Searching crystals of space group C2 for a wanted band gap

The task is to find, among 12 crystals of space group C2, a crystal whose band gap is 2.78 eV within 0.10 eV. The calculations use PBEsol in VASP. They are done one candidate at a time.

We already know the mean atomic mass of every candidate. It is listed below:

| candidate | mean atomic mass (u) |
|---|---|
| Li2Ga2TeS3 | 47.1 |
| MgZn5O6 | 37.3 |
| HfWSi2Ge2 | 94.0 |
| LiGaAs2O7 | 30.8 |
| TiWSi2Ge2 | 72.2 |
| V2AuSbO7 | 48.4 |
| Na2TaNbO6 | 41.6 |
| Al2Ga4As3P3 | 54.2 |
| Al2GaIn2P5 | 50.8 |
| K4TiCO6 | 26.0 |
| ZrWSi2Ge2 | 79.4 |
| CdAu3P6 | 88.9 |

Earlier results on crystals of space group C2 help here. Where the mean atomic mass is higher, the band gap is mostly smaller. The next candidate is chosen on this basis.

1. The search begins with ZrWSi2Ge2, which gives 0.00 eV.
2. The result is too low. LiGaAs2O7 has a lower mean atomic mass, namely 30.8 u. It comes out at 2.76 eV.

This crystal is the one sought. The search took two runs.